Goal: find the pressure at which Lu2MgO4 (I4/mmm) has a maximum zone-centre phonon frequency without LO shift of 949 cm⁻¹ (±3 cm⁻¹). All runs used MACE-MPA-0+D3(BJ) in MACE. Runs are only available at 0, 1.5, 3, 4.5 and 6 GPa.

The first run, at 0 GPa, gives 921 cm⁻¹. 3 GPa comes next, because the first run sat at the limit of the settings and fell short, leaving only one side. It gives 951 cm⁻¹. This is within the tolerance, and the search is done.